**Finding the biaxial strain in the (001) plane that gives SiGe2 (I-4m2) a chosen density**

In this part I wanted to find out at which biaxial strain in the (001) plane the density of SiGe2 (I-4m2) reaches 4.378 g/cm³, within 0.008 g/cm³. To answer this I ran calculations with PBEsol in GPAW 26.7.0. My calculations are limited to the settings -1, 0, +1 and +2 %.

I started at +1 % and got 4.323 g/cm³. The value so far was too low. Since stretching a crystal usually lowers its density, I moved to -1 %, which gave 4.430 g/cm³. From a linear estimate based on the last two runs, the target should be at about 0.0 %. I ran the closest available setting, 0 %, and got 4.374 g/cm³. Because this result is within the tolerance of the target, I did not need any further runs.